# Search over share of Y replaced by Sc for a target density of YAg (CsCl type)

Calculations with PBEsol in VASP are used to find the share of Y replaced by Sc at which the density of YAg (CsCl type) comes to 7.121 g/cm³, within 0.030 g/cm³. Only the settings 0, 25, 50, 75 and 100 % are available for the runs.

A first run was made at 50 %, giving 6.847 g/cm³.

The result is too low. Since one run does not show which way to go, a second run was made at 100 %, giving 6.552 g/cm³.

According to a straight line through the last two points, the target lies at about 4 %. A run at the nearest setting, 0 %, yielded 7.115 g/cm³.

As the target is reached within the tolerance, the search is stopped. Three runs were made in all.